## Finding the strain along [001] under uniaxial stress that gives Y2ScInN4 (C2/m) a target density

Target: a density of 6.377 g/cm³ ± 0.008 g/cm³ for Y2ScInN4 (C2/m). The setting varied is strain along [001] under uniaxial stress, and each run is an LDA calculation in CP2K. The available settings are limited to -2.4, -1.2, 0, +1.2 and +2.4 %.

The search begins at 0 %, which yields 6.401 g/cm³. It is known that stretching a crystal usually lowers its density. As the value at this point was too high, +2.4 % was chosen next and returned 6.321 g/cm³. A straight line through the last two runs reaches the target at about +0.7 %. The nearest available setting is +1.2 %, which gives 6.362 g/cm³. No setting meets the target. The results for the neighbouring settings 0 % and +1.2 % lie either side of 6.377 g/cm³, but neither falls within the tolerance. The closer of the two is +1.2 %, at 6.362 g/cm³, and a straight line between them reaches 6.377 g/cm³ at about +0.7 %.